For Si (I4/mmm) I looked for the share of Si replaced by Ge that gives a density of 3.40 g/cm³, accepting a deviation of up to 0.10 g/cm³. The calculations were done with Tersoff in LAMMPS 22 Jul 2025. Only the following settings can be run: 0, 37.5, 62.5, 87.5 and 100 %.

My first setting was 100 %, which gives 4.99 g/cm³. The first run was at the end of the setting range, and its value was too high. With only one direction left, I moved to 62.5 %, which gave 4.04 g/cm³. From the last two runs, a linear estimate points to about 37 %, so I chose 37.5 % as the nearest available setting. It gives 3.34 g/cm³. This value is acceptable, and I stopped the search.

Below is a summary of each run mentioned so far, kept in the order they were made.

```
share replaced (%)  density (g/cm³)
100                            4.99
62.5                           4.04
37.5                           3.34
```